# Finding a crystal with a chosen maximum zone-centre phonon frequency without LO shift among crystals that contain hafnium

Task: among 13 crystals that contain hafnium, find one with a maximum zone-centre phonon frequency without LO shift of 608.95 cm⁻¹, within 20.00 cm⁻¹. I compute one candidate at a time, using MACE-MPA-0 in MACE. From previous calculations, the candidates have the following volumes per atom:

```
candidate              volume per atom (Å³)
Ba2ZrHfP4 (P4mm)                     29.146
HfTiSiSnO8 (Pmmm)                    11.124
Hf3SnSe8 (P2)                        25.639
HfTi2IrSi4 (Pm)                      14.959
HfPtGe (half-Heusler)                19.555
HfTaSi (Pnma)                        17.448
HfGe2SnO8 (Cm)                       12.517
Ba3HfPb2O9 (P4/mmm)                  15.878
Zr3HfO8 (Immm)                       13.182
ZrHf3AsC3 (Pmmm)                     14.447
ZrHf2NbO8 (R3m)                      10.938
ZrHfTa2O8 (P-4m2)                    11.055
HfWSi4 (Cmmm)                        14.539
```

Earlier results for crystals that contain hafnium show that those with a larger volume per atom mostly have a lower maximum zone-centre phonon frequency without LO shift. I use this to choose candidates.

1. First candidate: Ba2ZrHfP4. Result: 361.54 cm⁻¹.
2. Below target. The next choice is Hf3SnSe8, with a smaller volume per atom of 25.639 Å³, giving 195.46 cm⁻¹.
3. Hf3SnSe8 went the wrong way, contrary to the rule of thumb. The volume per atom does not decide everything. The search goes on. Since the value falls short of the target, we pick HfTi2IrSi4, with a smaller volume per atom of 14.959 Å³. Its result is 353.56 cm⁻¹.
4. That is below the target. Next is ZrHf2NbO8, with a smaller volume per atom of 10.938 Å³. Result: 607.32 cm⁻¹.

This crystal fits, which ends the search.